We search 11 crystals that contain rubidium for a volume per atom of 33.68 Å³, allowing 0.90 Å³. The volume per atom of each candidate is computed separately with AM05 in Quantum ESPRESSO. We start from the mean atomic mass of each candidate, already available and shown below.

| candidate | mean atomic mass (u) |
|---|---|
| Rb2PtSi2 (P-3m1) | 84.4 |
| RbNaF2 (P4/mmm) | 36.6 |
| Rb2PtGe2 (P-3m1) | 102.3 |
| Rb2PtC2 (P-3m1) | 78.0 |
| RbKCd2F6 (Fm-3m) | 46.3 |
| CsRbF2 (P4/mmm) | 64.1 |
| Rb3TeF (Pm-3m) | 80.6 |
| CsRbCl2 (P4/mmm) | 72.3 |
| RbCdF3 (cubic perovskite) | 51.0 |
| RbLaO2 (R-3m) | 64.1 |
| CsRbBr2 (P4/mmm) | 94.5 |

Candidates are chosen using a trend seen in earlier results for crystals that contain rubidium. Those with a higher mean atomic mass mostly show a larger volume per atom.

We begin with Rb2PtC2, which gives 26.36 Å³.

Too low. The next choice is CsRbBr2, whose mean atomic mass of 94.5 u is higher, and its result is 38.56 Å³.

The straight line through the last two results reaches the target at a mean atomic mass of about 87.9 u. Next is Rb2PtSi2, whose mean atomic mass of 84.4 u is nearest, and the result is 40.94 Å³.

Rb2PtSi2 did not follow the expected trend: its result lies further from the target. Other factors besides the mean atomic mass matter, and the search continues. To bring the value down, the next candidate has a lower mean atomic mass. This is Rb3TeF at 80.6 u, giving 34.15 Å³.

That meets the target of 33.68 Å³ within the tolerance. The search ends here, after four runs.